The search covers 13 crystals that contain lead. Its aim is a formation energy of -0.8152 eV/atom, within 0.0700 eV/atom. Each step is one calculation with PBEsol in the unnamed code.

The following table shows the volume per atom for each candidate. The values come from earlier calculations.

```
candidate            volume per atom (Å³)
BaSrPb2O6 (Imm2)                   15.238
La2MnCoPb2 (P-4m2)                 24.881
PbSO3 (P2_1/m)                     14.494
Zn3PbTe4 (P6_3mc)                  31.775
CsKPb2I6 (P4/mmm)                  48.872
CdPb6Se7 (R-3m)                    27.442
Pb3C (Pm)                          28.548
Cd4PbSe5 (C2/m)                    23.346
La2Pd2Pb (P4/mbm)                  24.325
ZnCoPb2Se4 (P4/mmm)                27.457
MgPb2SeS2 (P-3m1)                  23.792
Sr2RuPbO6 (I4/m)                   13.726
La5Pb3C (P6_3/mcm)                 29.680
```

For crystals that contain lead, the volume per atom and the formation energy tend to rise together. A larger volume per atom usually means a higher formation energy. The search uses this pattern. For Sr2RuPbO6, the first candidate, the formation energy is -1.8035 eV/atom. This is below the target. The next candidate should have a larger volume per atom. The choice is CdPb6Se7 (27.442 Å³), which gives -0.5277 eV/atom. The linear estimate from the last two results is a volume per atom of roughly 24.351 Å³. La2Pd2Pb, with 24.325 Å³, is the closest of those left, and its result is -0.8256 eV/atom. This crystal meets the target of -0.8152 eV/atom. The search ends here.